We look for the share of Si replaced by Al at which NiSi (Pmmn) has a lattice parameter a of 2.8764 Å. A difference of 0.0030 Å is allowed. The runs use PET-OMAD-S in UPET 0.3.1. Only a fixed set of settings can be used. These are 0, 6.25, 12.5 and 25 %.

The first setting is 6.25 %. It gives 2.9407 Å. We are above the target. To find the direction, we also run at 12.5 %. This gives 2.9329 Å. We moved the right way but not far enough. At 25 % we get 2.8782 Å. The result lies within the tolerance of the target value. We stop.